For Zn3Te2Se (P3m1), the aim is to find the biaxial strain in the (0001) plane at which the volume per atom becomes 27.563 Å³, within 0.070 Å³. This was done with SevenNet-0, using SevenNet. Keep in mind that we can run it at -2, -1, 0, +1 and +2 %, and at no other setting.

The first setting tried was −1 %, and it gave 27.218 Å³.

Up to now the value is too low. It is known that stretching a crystal usually gives it more volume. Following that, the search moves on to +1 %, where the result is 27.909 Å³.

A linear estimate from the last two runs gives about 0.0 %. The next run was therefore at 0 %, the nearest available setting, with a result of 27.567 Å³.

This result is close enough to 27.563 Å³, so no further runs are needed. The search took three runs in total.